The aim is to find the biaxial strain in the (001) plane that brings the in-plane stress of CsCl (rock salt) to −0.364 GPa, within 0.070 GPa. This is done by a sequence of calculations with PET-OMAD-S in UPET 0.3.1. The settings open to calculation are restricted to -2, -1, +1 and +2 %.

The first run, at −2 %, gives −0.879 GPa. Because the current result is too low and more stretching needs more tensile stress, the search proceeds to +1 %. The value found there is 0.320 GPa.

From a straight line through the two most recent results, the target is expected at about −0.7 %. At −1 %, the closest setting available, −0.407 GPa is obtained. This is within the tolerance, and the search ends.